## Finding the biaxial strain in the (001) plane at which ZrCu (CsCl type) reaches a set mean nearest-neighbour distance

I search for the biaxial strain in the (001) plane that gives ZrCu (CsCl type) a mean nearest-neighbour distance of 2.8325 Å (tolerance 0.0005 Å), calculating with PBE in Quantum ESPRESSO 7.5. Runs are possible at -1.5, -0.75, 0, +0.75 and +1.5 % only, so I have to work with those points.

At 0 % the first run gives 2.8295 Å. The value so far is too low. Since stretching a crystal usually moves its atoms apart, I moved to +0.75 %, which gives 2.8323 Å. That is inside the tolerance, and I need no further runs.